The task is to find, among 16 crystals of three elements, one with a maximum zone-centre phonon frequency without LO shift of 762.92 cm⁻¹ within 30.00 cm⁻¹. Each candidate is calculated in turn with PET-OMat-S in UPET.

Known bulk moduli of the candidates, from earlier calculations, are listed below.

```
candidate  structure  bulk modulus (GPa)
ScHfIr4        F-43m              231.01
AlIn3P4        P-43m               64.92
SrLi2Ga2      I4/mmm               32.26
LaLuFe4        F-43m               75.65
Zn5Te4S          R3m               44.56
Si4SnC5          R3m              179.42
ReWO6         P4/mmm              226.04
Ti3TaO8         Cmmm              213.37
Sn3Se2S         Immm               49.99
Al2NiO4       spinel              186.29
HfSiC2           R3m              159.04
PdPtSn2        P-3m1              108.12
Mg3NiC4         Immm              120.35
ZnCdSe2          R3m               48.30
ZnPdO2          R-3m              133.43
ZrCrN2         P-3m1              216.40
```

Since earlier results for crystals of three elements mostly pair a higher bulk modulus with a higher maximum zone-centre phonon frequency without LO shift, this trend directs the search.

For Zn5Te4S, the first candidate, the calculation gives 287.68 cm⁻¹. That is too low, so a crystal with a higher bulk modulus comes next: ZnPdO2, with a bulk modulus of 133.43 GPa. It gives 633.31 cm⁻¹. Drawing a straight line through the last two results gives a bulk modulus of about 166.76 GPa for the target. Next, then, is HfSiC2 (159.04 GPa), with 762.56 cm⁻¹. This is the crystal that was looked for, so the search ends here.